## Protocol: selecting one of the crystals that contain lead by its effective hole mass

I want to find, among 13 crystals that contain lead, one with an effective hole mass of 0.387 mₑ, within 0.050 mₑ. I compute the candidates one after another with PBEsol in GPAW. Before starting, I collect the known band gap of each candidate from earlier calculations in a table.

| candidate | band gap (eV) |
|---|---|
| CsPbBr3 (Amm2) | 1.585 |
| CdPbSb4O12 (P-31m) | 1.771 |
| ZrTi2Pb3O9 (P4/mmm) | 1.589 |
| LaTa3Pb3O12 (R3m) | 2.887 |
| MgPbP2 (I-42d) | 0.440 |
| Li2HfPbSe4 (Pmm2) | 0.370 |
| YNbPb2O6 (Amm2) | 2.704 |
| NbAlPb2O6 (Fm-3m) | 2.486 |
| Cs2SnPbBr4Cl2 (I4/mmm) | 0.765 |
| Ge5PbC6 (P3m1) | 0.909 |
| MgHg2PbS4 (P3m1) | 0.504 |
| ZrHfPb2O6 (P4mm) | 2.110 |
| Si2GePbO8 (C2/m) | 1.332 |

I guide the choice by a trend seen in earlier results for crystals that contain lead: those with a larger band gap mostly have a larger effective hole mass.

Run 1: LaTa3Pb3O12, with an effective hole mass of 0.842 mₑ. With the result above the target, I go to a smaller band gap and calculate ZrHfPb2O6 (2.110 eV). It gives 0.575 mₑ. The linear estimate points to a band gap of about 1.563 eV. I take CsPbBr3, whose band gap of 1.585 eV is nearest among the remaining ones, and get 0.199 mₑ. A straight line through the last two results puts the target at a band gap of about 1.847 eV. Among the remaining candidates, CdPbSb4O12 comes nearest (1.771 eV). It gives 1.399 mₑ. I estimate with a straight line through the last two results that the target lies at a band gap of about 1.614 eV. The nearest remaining candidate, ZrTi2Pb3O9 (1.589 eV), gives 0.415 mₑ. With this crystal the target is met, and I end the search after five runs.